# Finding the share of P replaced by As that sets the transverse speed of sound of Be2SiGeP4 (I-4)

We wish to know the share of P replaced by As at which the transverse speed of sound of Be2SiGeP4 (I-4) comes to 4.58 km/s, give or take 0.07 km/s. Calculations with r2SCAN, carried out in VASP 6.6.1, will settle the question. We are restricted to the settings 0, 25, 50, 75 and 100 %, since runs are possible at these and at no others.

The opening run is made at 100 %, and it returns 3.68 km/s.

With the first run made at a limit of the range and its value too low, settings on only one side are left for consideration. 50 % is selected next. The result is 4.21 km/s.

From a linear estimate, about 15 % should hit the target. The closest available setting is 25 %, and its result is 4.56 km/s.

The value is now close enough to 4.58 km/s, and no further runs are needed.